Locating the biaxial strain in the (0001) plane at which MoTeSe (P-6m2) attains a target density

This search seeks the biaxial strain in the (0001) plane for which MoTeSe (P-6m2) has a density of 7.074 g/cm³, with a tolerance of 0.030 g/cm³. Each run is a rev-vdW-DF2 calculation performed in VASP. Within this study, a crystal can be evaluated at -2.4, -1.2, 0, +1.2 and +2.4 % only.

The search begins at +1.2 %, where the result is 7.214 g/cm³. So far the value is too high. It is known that stretching a crystal usually lowers its density. The search therefore moves to +2.4 %, and the result is 7.088 g/cm³. With this result inside the tolerance, the search is complete after two runs.